# Matching a wanted minimum direct gap among crystals that contain sodium

We look for a crystal among 11 crystals that contain sodium with a minimum direct gap of 4.45 eV, to within 0.10 eV. Each run covers one candidate, with PBE in VASP 6.6.1. Before these calculations, all structures had been relaxed with PBEsol.

The candidates and their known mean atomic masses are listed below.

| candidate | structure | mean atomic mass (u) |
|---|---|---|
| Na2HCl | R-3m | 20.6 |
| NaLiNb2O6 | R3 | 31.2 |
| NaS | P-62m | 27.5 |
| NaAg2SbTe4 | I-42m | 108.9 |
| KNaNb2O6 | R3 | 34.4 |
| RbK3Na4S4 | P-43m | 35.2 |
| NaNbO3 | R-3 | 32.8 |
| NaRhO2 | R-3m | 39.5 |
| Na2Be2O3 | P2_1/c | 16.0 |
| RbNaLi2O2 | Pmn2_1 | 25.7 |
| NaLaTi2O6 | P4/mmm | 35.4 |

The choice is guided by earlier results for crystals that contain sodium: there, a higher mean atomic mass mostly means a smaller minimum direct gap. Starting with NaRhO2, we obtain a minimum direct gap of 1.45 eV. Below target. The next candidate, Na2HCl, has a lower mean atomic mass of 20.6 u and gives 4.17 eV. The last two results, joined by a straight line, point to a mean atomic mass near 18.7 u. Among those left, Na2Be2O3 at 16.0 u is closest, and it gives 4.44 eV. This crystal fits the target within tolerance, so the search stops here.